A search over pressure for a given volume per atom in WMo (Cmme)

The aim here is a volume per atom of 15.390 Å³ for WMo (Cmme), accurate to 0.030 Å³, and the setting to vary is the pressure. All runs use PBEsol in VASP. It is worth stating the constraint explicitly: the only settings available for runs are 0, 3, 6 and 12 GPa.

A first run at 0 GPa yields 15.543 Å³. The value so far is too high. Since pressure lowers the volume per atom, the next setting should lie on the side this indicates, and so we take 3 GPa, which gives 15.393 Å³. The result is close enough to the target of 15.390 Å³, and no further runs are needed.